Searching crystals of space group Cmc2_1 for a wanted minimum direct gap

Question: which of 8 crystals of space group Cmc2_1 reaches a minimum direct gap of 3.78 eV, to within 0.30 eV? Candidates are run one after another with GLLB-SC in GPAW. For the structures, we relied on a prior relaxation with rev-vdW-DF2.

The candidates and their known values of mean atomic mass are listed below.

```
candidate  mean atomic mass (u)
HI                        63.95
SnO                       67.35
GeO                       44.31
HCl                       18.23
AsN                       44.46
HBr                       40.46
GeSnO2                    55.83
HF                        10.00
```

Earlier results for crystals of space group Cmc2_1 show that those with a higher mean atomic mass mostly have a smaller minimum direct gap. This helps decide which candidate to try next.

1. First up is GeSnO2. Its minimum direct gap comes out at 3.33 eV.
2. The result is below the target, so the next candidate should have a lower mean atomic mass. GeO, with 44.31 u, comes out at 3.63 eV.

So this is the crystal we were looking for.